## Matching a prescribed maximum zone-centre phonon frequency without LO shift within crystals of space group P6_3/mmc that contain nitrogen

This section identifies which of 12 crystals of space group P6_3/mmc that contain nitrogen has a maximum zone-centre phonon frequency without LO shift of 494 cm⁻¹, within 8 cm⁻¹. The maximum zone-centre phonon frequency without LO shift is calculated for one candidate at a time with r2SCAN in the unnamed code.

Each candidate's volume per atom has been determined in earlier calculations. The values are as follows.

```
candidate  volume per atom (Å³)
TiMoN2                    9.803
AlN                       9.709
Sn2SN2                   14.951
AlW2N                    12.762
Zr2SN2                   14.582
Hf2SN2                   14.205
ScN                      13.391
SrCuN                    15.090
MoN                       9.986
Zr2RuN                   15.159
YN                       17.146
WMoN2                    10.034
```

Earlier results for crystals of space group P6_3/mmc that contain nitrogen show that those with a larger volume per atom mostly have a lower maximum zone-centre phonon frequency without LO shift. This trend guides the choice of candidates. The first candidate is Zr2SN2, with a maximum zone-centre phonon frequency without LO shift of 647 cm⁻¹. As the result exceeds the target, the next candidate has a larger volume per atom. This is YN, at 17.146 Å³, which gives 439 cm⁻¹. The value lies below the target. The search therefore moves to Zr2RuN, with a smaller volume per atom of 15.159 Å³, and obtains 492 cm⁻¹. This crystal thus meets the target of 494 cm⁻¹ within the tolerance and ends the search after three runs.